Locating a wanted volume per atom among crystals that contain niobium

The task is to find, among 12 crystals that contain niobium, a crystal whose volume per atom lies within 0.3 Å³ of 11.7 Å³. Candidates are calculated one after the other with LDA in SIESTA 5.4.2.

The following table lists the candidates and their mean atomic masses, which are already known.

```
candidate	mean atomic mass (u)
NbW2CN2 (Cm)	83.4
TaNbC (P3m1)	95.3
TiNb7N8 (P2/m)	50.6
NbAs (I4_1md)	83.9
TiNb4CN4 (C2/m)	48.8
Ti2NbVO8 (C2/m)	30.6
Rb2NbVO6 (Fm-3m)	41.1
NbWTe2SeS (P3m1)	107.2
Nb6AlSn (Pm-3)	87.9
TiNb4Ru5 (P4/mmm)	92.5
NbP (I4_1md)	61.9
LiNbO3 (R-3)	29.6
```

In earlier results for crystals that contain niobium, a larger volume per atom is mostly found together with a higher mean atomic mass. This helps in picking the next candidate.

1. The search starts with LiNbO3, which gives a volume per atom of 10.6 Å³.
2. With the value too low, a candidate with a higher mean atomic mass follows. Rb2NbVO6, whose mean atomic mass is 41.1 u, gives 11.9 Å³.

This is the crystal sought, since its result meets the target of 11.7 Å³.